### How I found the biaxial strain in the (0001) plane for a chosen in-plane stress in GaIn3O6 (R3)

At what biaxial strain in the (0001) plane does GaIn3O6 (R3) reach an in-plane stress of 4.5 GPa, within 0.5 GPa? I worked it out with PET-OMat-S calculations in UPET. I can only run the calculations at -1.5, -0.75, +0.75 and +1.5 %, so the answer has to come from one of those settings.

At -1.5 % the first calculation gives -4.8 GPa. So far the value is too low. We know that more stretching needs more tensile stress, so the next setting I tried was +0.75 %. It gave 2.3 GPa. A linear estimate from the last two runs gives roughly +1.45 %, so the next run was at +1.5 %, the closest I can do, with 4.6 GPa. That meets the target within the tolerance, after three runs.